We sought the biaxial strain in the (110) plane at which the minimum direct gap of Al4SbAs2P (I-4) reaches 1.210 eV, within 0.010 eV, using RPBE calculations in SIESTA 5.4.2. Prior to these calculations, all structures were relaxed with r2SCAN. Runs can be carried out only at 0, +0.8, +1.6 and +2.4 %, with no intermediate settings.

The first run, at +2.4 %, gives 1.016 eV. With the first run placed at one end of the range of settings and its result too low, all remaining candidates lie on a single side. Among them, +0.8 % comes next, and it gives 1.165 eV. From a straight line through the last two points, the target should lie at roughly +0.32 %. The run at 0 %, the nearest setting available, yields 1.216 eV. With this result inside the tolerance, the search stops, having taken three runs in total.